This section asks what strain along [010] under uniaxial stress brings the minimum direct gap of Mo4TeSe6S (Pm) to 1.049 eV. A tolerance of 0.004 eV applies, and the calculations use LDA in SIESTA. Calculations are available only at 0, +1.5, +3 and +4.5 %.

A first run at 0 % gives 1.007 eV.
The first run used an extreme setting, and its value was too low. Only settings on one side therefore remain. The next run uses +1.5 %. It gives 1.050 eV.
With this value the target is reached within the tolerance. The search is complete.